This search aims to find which of 14 crystals of space group P-6m2 that contain silicon reaches a volume per atom of 14.63 Å³, to within 0.40 Å³. The calculations use PBE in VASP, one crystal after another. The following table gives the known mean atomic mass for every candidate.

```
candidate  mean atomic mass (u)
SiGe4                        64
AlSiB                        22
SiGeS3                       39
MgSiN                        22
Mg3Si                        25
HoSiI4                      117
Si3Cl2                       31
Nb3Si2O                      58
MoSi3                        45
ZrSi7                        36
AlSi2B                       23
Hf3Si2O                     101
Ti3Si2                       40
Si3Sn2                       64
```

Past results for crystals of space group P-6m2 that contain silicon suggest that a higher mean atomic mass mostly comes with a larger volume per atom. The search leans on that tendency when picking candidates.

The search starts with Si3Sn2, which gives 21.87 Å³. Since the value is above the target, the search moves to a crystal with a lower mean atomic mass, namely ZrSi7 (36 u), which gives 15.86 Å³. Following a straight line through the last two points leads to a mean atomic mass of about 30 u. The best match left is Si3Cl2, with 31 u, and the calculation returns 22.65 Å³. Against expectation, Si3Cl2 takes the value away from the target. The mean atomic mass alone cannot decide the matter, and the search goes on. Being too high, the result points towards a lower mean atomic mass, so MgSiN is tried next. Its mean atomic mass is 22 u, and it yields 14.52 Å³. The result sits close enough to the target to settle the matter, and the search ends with this crystal after four runs.